Picking a crystal by substitution energy from nitrogen-doped crystals

I look among 10 nitrogen-doped crystals for one with a substitution energy of 5.149 eV, to within 0.200 eV. Each candidate is calculated in turn with PBE in VASP. Earlier calculations give the following change in volume per atom for the candidates:

```json
[
  {"candidate": "MgGe2O5", "crystal structure": "Pc", "defect": "N-doped, cell of 32 atoms", "change in volume (%)": 0.18},
  {"candidate": "Zr2CS", "crystal structure": "P6_3/mmc", "defect": "N-doped, cell of 32 atoms", "change in volume (%)": -0.40},
  {"candidate": "Cd4HgS5", "crystal structure": "R3m", "defect": "N-doped, cell of 30 atoms", "change in volume (%)": -2.98},
  {"candidate": "AlGaO3", "crystal structure": "Cm", "defect": "N-doped, cell of 30 atoms", "change in volume (%)": 0.77},
  {"candidate": "Ba2ZnMoO6", "crystal structure": "Fm-3m", "defect": "N-doped, cell of 40 atoms", "change in volume (%)": 0.50},
  {"candidate": "TiO2", "crystal structure": "P4_2/mnm", "defect": "N-doped, cell of 24 atoms", "change in volume (%)": 0.69},
  {"candidate": "BaTi2PbO6", "crystal structure": "I4mm", "defect": "N-doped, cell of 30 atoms", "change in volume (%)": -0.32},
  {"candidate": "TaC", "crystal structure": "zinc blende", "defect": "N-doped, cell of 32 atoms", "change in volume (%)": -0.38},
  {"candidate": "Sr2TaGaO6", "crystal structure": "I4/m", "defect": "N-doped, cell of 40 atoms", "change in volume (%)": 0.55},
  {"candidate": "SiC", "crystal structure": "P6_3mc", "defect": "N-doped, cell of 48 atoms", "change in volume (%)": -0.41}
]
```

My choice follows earlier results for nitrogen-doped crystals, in which a larger change in volume per atom mostly came with a higher substitution energy.

Run 1 is N-doped MgGe2O5, giving 4.508 eV.

Since the value is too low, I pick N-doped Ba2ZnMoO6, whose change in volume per atom is larger at 0.50 %. Result: 4.847 eV.

Too low. I switch to a larger change in volume per atom, choosing N-doped Sr2TaGaO6 at 0.55 %: 5.264 eV.

It matches 5.149 eV within the tolerance, so this is the crystal I wanted.